## Screening elemental crystals for a given density of states near the Fermi level

This section searches 9 elemental crystals for a density of states near the Fermi level of 0.363 states/eV per atom within 0.040 states/eV per atom, calculating one candidate after another with PBE+D4 in VASP. Known mean nearest-neighbour distance of the candidates (earlier calculations):

```
candidate  structure  mean nearest-neighbour distance (Å)
Na               bcc                                3.613
Al               fcc                                2.818
Sr               bcc                                4.068
Ca            I4/mmm                                3.754
S               R-3m                                2.544
In            I4/mmm                                3.300
Se             Pm-3m                                2.792
La            I4/mmm                                3.596
Au               fcc                                2.903
```

Earlier results for elemental crystals show that those with a larger mean nearest-neighbour distance mostly have a higher density of states near the Fermi level. This guides the choice of the next candidate.

Calculation begins with In, which gives 0.452 states/eV per atom. The value is above the target, which calls for a smaller mean nearest-neighbour distance. Al, at 2.818 Å, gives 0.377 states/eV per atom. With 0.377 states/eV per atom, Al meets the target of 0.363 states/eV per atom after two runs.